This section identifies which of 10 crystals that contain iron has a longitudinal speed of sound of 8.51 km/s, within 0.08 km/s. The longitudinal speed of sound is calculated for one candidate at a time with rigid-ion Morse in LAMMPS.

The table below lists the mean nearest-neighbour distance of each candidate, taken from earlier calculations.

```
candidate,mean nearest-neighbour distance (Å)
BaTiFe2O6 (R3),1.9896
CrFe3Co2O8 (R-3m),1.9715
CrFe3O6 (R3),1.9160
Cr3FeCo2O8 (R-3m),1.9797
SrTiFe2O6 (R3),1.9715
BaFe2SnO6 (R3),2.0386
AlFeO3 (R32),1.8641
BaZrFe2O6 (R3),2.0489
Zr2FeCuO6 (R3),2.0112
CaZnFe4O8 (R3m),1.9574
```

The choice of candidates rests on a trend seen in earlier results for crystals that contain iron, where a larger mean nearest-neighbour distance mostly comes with a lower longitudinal speed of sound.

1. For the first candidate, BaTiFe2O6, the calculation gives 6.63 km/s.
2. Since the result is too low, AlFeO3 is chosen next for its smaller mean nearest-neighbour distance (1.8641 Å). Its calculation yields 9.29 km/s.
3. Joining the two latest results by a straight line gives a mean nearest-neighbour distance of roughly 1.9009 Å for the target. Among those left, CrFe3O6 (1.9160 Å) is nearest, and its result is 8.37 km/s.

The search ended without a match. The results so far and the rule that guided the search place the wanted crystal at a mean nearest-neighbour distance between 1.8641 Å and 1.9160 Å, but none of the untried candidates lies in that range. The closest result was that of CrFe3O6, at 8.37 km/s.